For YB2 (P6/mmm) we ask which biaxial strain in the (0001) plane gives a maximum zone-centre phonon frequency without LO shift of 579.7 cm⁻¹ within 1.0 cm⁻¹. The answer comes from a series of PBE calculations carried out in VASP 6.6.1. Our choice is restricted to 0, +0.8, +1.6 and +2.4 %, because these are the only settings at which a run can be done.

We begin with 0 %, which gives 599.9 cm⁻¹. The first run used a setting at one end of the range, and its value came out too high. That leaves only settings on one side, so the next run uses +0.8 %, which gives 587.5 cm⁻¹. The linear estimate from the two latest results is about +1.30 %. The closest setting to that is +1.6 %, which gives 583.7 cm⁻¹. Fitting a straight line through the last two results gives about +2.44 %. The next run is at +2.4 %, as close as we can get, and it gives 579.9 cm⁻¹. Since this lies within the tolerance, we stop here.